Here we search among 11 films that contain tin for one with a band gap of 6.294 eV, within 0.100 eV. Each candidate is calculated in turn with r2SCAN in the unnamed code. From earlier calculations, the mean nearest-neighbour distance of each candidate is already known, and the table below lists these values.

```
candidate         crystal structure                     film  mean nearest-neighbour distance (Å)
VSn2(010)                      Fddd                    9.5 Å                                 2.64
TaSi2SnC2(11-20)               P3m1                    9.3 Å                                 2.03
Ba2SnPbO6(100)                    –    9 Å, O at the surface                                 2.15
Li2SnF6(10-10)                P-31m                   17.5 Å                                 1.96
BeCdSn2P4(100)                  I-4                   14.2 Å                                 2.32
SrSnS2(010)                  P2_1/c                   11.7 Å                                 2.68
SnO2(100)                    rutile                    9.7 Å                                 2.03
SiSn2Pb(010)                 P2_1/m                    8.9 Å                                 2.67
CuAuPdSn2(11-20)               P3m1                    8.9 Å                                 2.65
CaSnO3(10-11)                   R-3                   18.2 Å                                 2.08
Ti5Sn2Sb8(101)                    –  11 Å, Sn at the surface                                 2.79
```

Previous results for films that contain tin point to a simple trend, in which those with a larger mean nearest-neighbour distance mostly have a smaller band gap. The choice of candidates follows this trend.

Our first choice is CuAuPdSn2(11-20). Its band gap is 0.000 eV.

The value is too low. TaSi2SnC2(11-20) has a smaller mean nearest-neighbour distance, namely 2.03 Å, so it comes next, giving 0.000 eV.

To bring the result up, we choose Li2SnF6(10-10), whose mean nearest-neighbour distance is smaller at 1.96 Å. The calculation gives 6.359 eV.

This crystal meets the target of 6.294 eV within the tolerance, which ends the search after three runs.